## On finding a specified maximum zone-centre phonon frequency without LO shift among crystals of space group I-4m2 that contain nitrogen

Among 9 crystals of space group I-4m2 that contain nitrogen, we seek a crystal whose maximum zone-centre phonon frequency without LO shift equals 564 cm⁻¹ to within 6 cm⁻¹. Candidates are calculated one after the other with r2SCAN, using the unnamed code. The following table lists the candidates together with their mean nearest-neighbour distance, taken from earlier calculations.

| candidate | mean nearest-neighbour distance (Å) |
|---|---|
| HfTi2TaN4 | 2.1582 |
| AlGa4N5 | 1.9305 |
| Y2ScInN4 | 2.3212 |
| ZrHf2NbN4 | 2.2297 |
| ZrHfTi2N4 | 2.1806 |
| Ga3In2N5 | 2.0019 |
| ZrHf2TaN4 | 2.2390 |
| Zr2Mo2CN | 2.0873 |
| YSc2InN4 | 2.2523 |

Among crystals of space group I-4m2 that contain nitrogen, a larger mean nearest-neighbour distance has mostly gone with a lower maximum zone-centre phonon frequency without LO shift in earlier results, and the choice is made accordingly.

1. The first candidate is Zr2Mo2CN, whose maximum zone-centre phonon frequency without LO shift comes out as 658 cm⁻¹.
2. This is too high, so a crystal with a larger mean nearest-neighbour distance is taken next: ZrHf2NbN4, with a mean nearest-neighbour distance of 2.2297 Å. It gives 532 cm⁻¹.
3. The last two results, connected by a straight line, point to a mean nearest-neighbour distance of about 2.1935 Å. The next candidate is therefore ZrHfTi2N4, whose mean nearest-neighbour distance of 2.1806 Å is closest. Its result is 568 cm⁻¹.

The crystal sought has thereby been found, after three runs in total.